# Finding the biaxial strain in the (0001) plane at which Ti3AlC2 (P6_3/mmc) reaches a target in-plane stress

The in-plane stress of Ti3AlC2 (P6_3/mmc) should come to 6.22 GPa, within 0.60 GPa. Calculations in VASP 6.6.1 with PBEsol show at which biaxial strain in the (0001) plane this happens. Runs are possible only at -1.5, -0.75, +0.75 and +1.5 %.

At -0.75 %, the first result is -3.22 GPa. The value so far is too low. Since more stretching needs more tensile stress, the next run uses +1.5 %. It gives 5.91 GPa. That is within the tolerance. The search ends after two runs.